The aim was a volume per atom of 30.338 Å³ for Mg4Te3S (Cm), to within 0.040 Å³, by adjusting the biaxial strain in the (001) plane. The calculations used r2SCAN in the unnamed code. Please keep in mind that only -1.5, -0.75, 0, +0.75 and +1.5 % can be computed. Intermediate settings are not accessible.

At 0 %, the calculation gives 30.658 Å³. Because stretching a crystal usually gives it more volume, and the current value is too high, the appropriate next step is -1.5 %. The run there gives 30.217 Å³. Drawing a straight line through the two most recent points puts the target near -1.09 %, so the next run is at -0.75 %, the closest setting available, and it yields 30.441 Å³. Neither -1.5 % nor -0.75 % gives a result within the tolerance, although the target of 30.338 Å³ lies between their results and the two are neighbouring settings. The search therefore ends with no match. The better of the two is -0.75 %, at 30.441 Å³, and a straight line between the results would meet the target near -1.09 %.